**Search among crystals of space group P-3m1 for a target formation energy**

The aim of this search is a formation energy of −2.44 eV/atom within 0.09 eV/atom among 13 crystals of space group P-3m1. The formation energy of each candidate was calculated individually with r2SCAN in VASP. Each candidate's mean atomic mass is known in advance, as shown in the table below.

| candidate | mean atomic mass (u) |
|---|---|
| Cs3P2Cl9 | 55.69 |
| Co5AuSn6 | 100.32 |
| Zr2HfS6 | 61.48 |
| Ba2CaSn3O9 | 54.32 |
| NiRh2Ge3 | 80.40 |
| MgZnO2 | 30.42 |
| Cu2Ag | 78.32 |
| Nb2Pb4O9 | 77.24 |
| Co5Pd | 66.85 |
| Ba6Na2PN | 91.49 |
| Al3Pd2 | 58.76 |
| Ta2CrC3 | 74.99 |
| Cs2ScCoBr6 | 84.91 |

To choose among the candidates, I relied on earlier results for crystals of space group P-3m1: in these, the formation energy is mostly higher where the mean atomic mass is higher.

The formation energy of Co5AuSn6, the first candidate, is 0.03 eV/atom. The value is above the target. Moving to a lower mean atomic mass, I calculated Ba2CaSn3O9, whose mean atomic mass is 54.32 u, and found −2.45 eV/atom. With this result, the crystal meets the target value −2.44 eV/atom, and no further candidates were needed.